Calculations at the PBE level with Quantum ESPRESSO were used to find the biaxial strain in the (100) plane for which the minimum optical phonon frequency of BaCa2PbO (P4/mmm) equals 35.5 cm⁻¹ to within 0.2 cm⁻¹. The search is limited to the values -0.5, 0, +0.5 and +1 %, at which calculations can be performed.

A first run at 0 % gave 41.5 cm⁻¹. The value was too high. To establish the direction of the change, a further run was carried out at +1 %, which gave 35.4 cm⁻¹. Agreement within the tolerance was thereby reached after two runs, and the search was ended.